This section traces a search for the pressure at which the density of B3AsP2 (Pmm2) equals 3.968 g/cm³, within 0.020 g/cm³, based on PBEsol calculations performed in VASP 6.6.1. No settings other than 0, 4, 8 and 16 GPa were considered in the runs.

A first calculation at 4 GPa gives a value of 3.930 g/cm³. The current value is too low, and the physics offers a clear guide here: pressure raises the density. Following this, the search turns to 16 GPa, where the value is 4.178 g/cm³.

The target lies between the results at 4 GPa and 16 GPa, so the next run is at 8 GPa, between the two. It gives 4.017 g/cm³. The settings 4 GPa and 8 GPa are neighbours in the available range, and the target of 3.968 g/cm³ lies between their results, yet neither result falls within the tolerance. The closest is 4 GPa, with 3.930 g/cm³. A straight line between the two results would reach the target at about 5.7 GPa.